Search among 9 crystals of three elements for a longitudinal speed of sound of 5.563 km/s, within 0.090 km/s. Each candidate is calculated separately with MACE-MPA-0, using MACE.

The mean atomic mass is already known for each candidate and is listed below.

```json
[
  {"candidate": "Ti3NbAl12 (Im-3m)", "mean atomic mass (u)": 35.02},
  {"candidate": "PdMoSi (half-Heusler)", "mean atomic mass (u)": 76.82},
  {"candidate": "TaNb3O8 (C2/m)", "mean atomic mass (u)": 48.97},
  {"candidate": "Fe7NiPt8 (Cmmm)", "mean atomic mass (u)": 125.64},
  {"candidate": "ZrMoSi4 (P2)", "mean atomic mass (u)": 49.92},
  {"candidate": "Hf2MoSi6 (I4/mmm)", "mean atomic mass (u)": 69.05},
  {"candidate": "Hf3NbO8 (P4/mmm)", "mean atomic mass (u)": 63.03},
  {"candidate": "Co3NiGe2 (Pm)", "mean atomic mass (u)": 63.46},
  {"candidate": "LiInO2 (R-3m)", "mean atomic mass (u)": 38.44}
]
```

Within crystals of three elements, earlier results show that candidates with a higher mean atomic mass mostly have a lower longitudinal speed of sound. The next candidate is chosen accordingly. We start with Ti3NbAl12. The result is 7.325 km/s. Too high, so a higher mean atomic mass is chosen: PdMoSi, at 76.82 u. Result: 5.588 km/s. This crystal meets the target 5.563 km/s within the tolerance, so it is the one sought. The search ends after two runs.